The aim was to find the biaxial strain in the (0001) plane at which the density of Sc2GaInO6 (R3) reached 5.55 g/cm³, within 0.01 g/cm³. This was determined by calculations with PBEsol in VASP 6.6.1. At no setting other than -2.25, -1.5, -0.75 and 0 % was a run possible.

The run at 0 % came first and gave 5.42 g/cm³. It was known that stretching a crystal usually lowers its density. As the value was too low, −0.75 % was chosen next, and it gave 5.46 g/cm³. A straight line through the last two runs reached the target at about −2.44 %. The nearest available setting, −2.25 %, gave 5.55 g/cm³. With this value inside the tolerance, the search was complete after three runs.